# Finding the strain along [1-100] under uniaxial stress that gives Al2O3 (R-3c) a chosen volume per atom

The aim is a volume per atom of 8.771 Å³ for Al2O3 (R-3c), within 0.007 Å³, and the setting to vary is the strain along [1-100] under uniaxial stress. Each run is a SevenNet-l3i5 calculation in SevenNet. I can only run the calculation at -1.6, -0.8, 0, +0.8 and +1.6 %, so I will restrict the search to these settings.

I begin at 0 %, which gives 8.751 Å³.

I have a value that is too low. Because stretching a crystal usually gives it more volume, the next setting to try is +0.8 %, and it yields 8.788 Å³. Between 0 % and +0.8 % there is no further setting to try, and the target 8.771 Å³ lies between their results. Neither result is within the tolerance. I take +0.8 % as the closest, giving 8.788 Å³, and estimate by a straight line that +0.43 % would hit the target.